To find which of 9 crystals that contain tantalum has a longitudinal speed of sound of 5.6 km/s within 0.1 km/s, I calculated the candidates one by one using UPET 0.3.1 at the PET-OMat-S level. The following table gives the known mean atomic mass for every candidate.

| candidate | structure | mean atomic mass (u) |
|---|---|---|
| TaNbC | P-3m1 | 95 |
| HfTaAlC | P-3m1 | 100 |
| Ta8Si7C | Fm-3m | 104 |
| TaIrSn | half-Heusler | 164 |
| TaMo3N4 | R-3m | 66 |
| TaWMoP3 | P3m1 | 92 |
| TaB2 | R-3m | 68 |
| Ta5VC6 | C2/m | 86 |
| HfTaSi | P3_212 | 129 |

Earlier results show a tendency among crystals that contain tantalum: a higher mean atomic mass mostly goes with a lower longitudinal speed of sound. This served as a guide for the choice.

A first calculation for TaWMoP3 gave 6.2 km/s.

This is too high, so I turned to a crystal with a higher mean atomic mass: Ta8Si7C, whose mean atomic mass is 104 u. It gave 4.7 km/s.

From the last two results, a linear estimate pointed to a mean atomic mass of about 97 u. Among the remaining candidates, TaNbC was closest, with 95 u, and its result was 5.6 km/s.

This crystal is the one that was sought, and the search ended after three runs.